We searched among 15 films that contain indium for one with a surface energy of 0.287 J/m², within 0.040 J/m², calculating the surface energy with PET-OMat-S in UPET for one candidate at a time. The table below lists the mean nearest-neighbour distance of each candidate, as known from earlier calculations.

```
candidate,crystal structure,film,mean nearest-neighbour distance (Å)
Sc3In2N5(100),C2/m,4.7 Å,2.1376
Sr4In2PN(010),Amm2,5.9 Å,2.7937
Al2Ga2InAs5(11-20),R3m,8.1 Å,2.4846
Ga3In2As3P2(010),Imm2,4.1 Å,2.4294
GaInSbAs(11-20),R3m,8.6 Å,2.6025
GaInN2(100),Pmn2_1,6.8 Å,1.9587
AlInBiSb(11-20),R3m,6.9 Å,2.7607
InTe(001),rock salt,15.7 Å,3.0940
VInC2(11-20),R3m,6.8 Å,1.9222
AlIn2SbP2(010),Imm2,6.3 Å,2.5548
TiIn(11-20),WC type,9.3 Å,2.8173
In2Ni3Sb2(001),C2/m,15.4 Å,2.5867
In3As2P(010),Imm2,19.2 Å,2.6121
AlGa2In2As5(11-20),R3m,4.1 Å,2.4743
InBi(100),P4/nmm,12.4 Å,3.2402
```

For films that contain indium, a larger mean nearest-neighbour distance has mostly been found alongside a lower surface energy in earlier results, which informed the order in which candidates were examined. The initial calculation, for VInC2(11-20), gives 1.383 J/m². As the value lies above the target, the search continued with AlInBiSb(11-20), which has a larger mean nearest-neighbour distance of 2.7607 Å and gives 0.366 J/m². A straight line through the last two results puts the target at a mean nearest-neighbour distance of about 2.8258 Å. Of the candidates left, TiIn(11-20) comes nearest, with 2.8173 Å. It gives 0.964 J/m². Unexpectedly in light of the rule of thumb, TiIn(11-20) brings the value further from the target, implying that more than the mean nearest-neighbour distance is involved. We then continued the search. As the value lies above the target, the search continued with InBi(100), which has a larger mean nearest-neighbour distance of 3.2402 Å and gives 0.296 J/m². This candidate is accordingly the crystal in question, which brought the search to an end.